Using G0W0@PBE in VASP, the band gap is calculated candidate by candidate until one of the 9 crystals of space group P-4m2 that contain oxygen comes within 0.100 eV of 6.015 eV. These calculations start from structures that had already been relaxed with r2SCAN. The mean atomic mass is already known for every candidate and is listed below.

\begin{tabular}{lr}
\hline
candidate & mean atomic mass (u) \\
\hline
ZrGe3O8 & 36.4 \\
YNbO4 & 41.0 \\
HfSnO4 & 60.2 \\
ZrHfO4 & 55.6 \\
HfTiO4 & 48.4 \\
YTaO4 & 55.6 \\
ZrHf3O8 & 62.9 \\
ScNbO4 & 33.6 \\
HfGeO4 & 52.5 \\
\hline
\end{tabular}

Earlier results for crystals of space group P-4m2 that contain oxygen show that those with a higher mean atomic mass mostly have a larger band gap. This guides the choice of candidates. For ScNbO4, the first candidate, the result is 3.049 eV. Since the value is below the target, a candidate with a higher mean atomic mass is chosen: ZrHfO4, at 55.6 u. Its result is 5.896 eV. The result falls short of the target. Moving to a higher mean atomic mass, the next candidate is HfSnO4 (60.2 u), which gives 3.173 eV. This does not fit the rule of thumb: the result for HfSnO4 is further from the target, showing that mean atomic mass alone does not settle it. The search continues. With the result too low, ZrHf3O8 follows, having a higher mean atomic mass of 62.9 u. It gives 6.080 eV. ZrHf3O8 meets the target with 6.080 eV, close enough to 6.015 eV, after four runs.